Which of the films that contain barium meets a target surface energy?

Among 10 films that contain barium, we seek one with a surface energy of 1.244 J/m² to within 0.010 J/m², calculating the surface energy with PBE in VASP for one candidate at a time.

Earlier calculations provide the mean nearest-neighbour distance for every candidate, as summarised in the following table.

```json
[
  {"candidate": "BaCoCuAs2(100)", "crystal structure": "I-4m2", "film": "4.1 Å", "mean nearest-neighbour distance (Å)": 2.4726},
  {"candidate": "BaNi2P2(101)", "crystal structure": "I4/mmm", "film": "3.8 Å", "mean nearest-neighbour distance (Å)": 2.3628},
  {"candidate": "Ba2InBi(010)", "crystal structure": "Amm2", "film": "8.0 Å", "mean nearest-neighbour distance (Å)": 3.3528},
  {"candidate": "BaPb(010)", "crystal structure": "Cmcm", "film": "19.4 Å", "mean nearest-neighbour distance (Å)": 3.4396},
  {"candidate": "BaMgC2O6(11-20)", "crystal structure": "R-3m", "film": "10.2 Å", "mean nearest-neighbour distance (Å)": 1.5087},
  {"candidate": "BaSiN2(001)", "crystal structure": "Cmce", "film": "7.7 Å", "mean nearest-neighbour distance (Å)": 1.9559},
  {"candidate": "Ba3Cd2Sb4(010)", "crystal structure": "C2/m", "film": "7.4 Å", "mean nearest-neighbour distance (Å)": 3.0313},
  {"candidate": "BaAg2S2(11-20)", "crystal structure": "P-3m1", "film": "8.8 Å", "mean nearest-neighbour distance (Å)": 2.6645},
  {"candidate": "BaYbPBr(11-20)", "crystal structure": "R3m", "film": "6.7 Å", "mean nearest-neighbour distance (Å)": 2.8790},
  {"candidate": "BaNiS2(100)", "crystal structure": "P4/nmm", "film": "4.4 Å", "mean nearest-neighbour distance (Å)": 2.4150}
]
```

Earlier results for films that contain barium indicate that those with a larger mean nearest-neighbour distance mostly have a lower surface energy, and this trend guides the choice of candidates. BaCoCuAs2(100) is calculated first and gives 0.575 J/m². The result is below the target, so BaSiN2(001), with a smaller mean nearest-neighbour distance of 1.9559 Å, is calculated next and gives 1.250 J/m². Agreement with 1.244 J/m² is achieved within the tolerance, identifying this crystal as the one sought.